Calculations with LDA in GPAW were run one candidate at a time to find which of 10 crystals that contain indium gives a band gap of 0.816 eV within 0.060 eV. The geometries used were taken from prior relaxations with PBE+D3(BJ).

The mean atomic mass of each candidate was already known and is listed below.

```
candidate,structure,mean atomic mass (u)
AlInTeSe,Pm,87.09
InCuCl4,P2/m,53.36
InBi2SbTe6,Pm,142.01
In4Se3S,R3m,91.03
InAs,P4/nmm,94.87
KYTaInO6,P4mm,51.98
YInSe2S,R3m,78.75
In5Ag4Au3,P3m1,133.04
InAgCl4,C2/m,60.75
In4Te2SeS,Cm,103.19
```

Earlier results for crystals that contain indium showed that those with a higher mean atomic mass mostly had a smaller band gap. This trend was used to choose the next candidate.

Run one was done for KYTaInO6 and gave 2.012 eV. Since the value exceeded the target, In4Te2SeS was chosen for its higher mean atomic mass of 103.19 u. The result was 0.184 eV. A straight-line estimate through the two latest results pointed to a mean atomic mass near 85.49 u. Among the candidates left, AlInTeSe (87.09 u) was closest. Its result was 0.479 eV. The last two results, joined by a straight line, indicated a mean atomic mass of roughly 68.70 u. The next candidate was InAgCl4 (60.75 u), giving 1.556 eV. By linear estimate, the target corresponded to a mean atomic mass of about 78.85 u. YInSe2S was the closest remaining match at 78.75 u and gave 1.185 eV. The search was closed after five runs with no crystal found. The guiding rule and the results placed the required mean atomic mass between 78.75 u and 87.09 u. No remaining candidate had a mean atomic mass in that interval. The nearest value recorded was 0.479 eV, for AlInTeSe.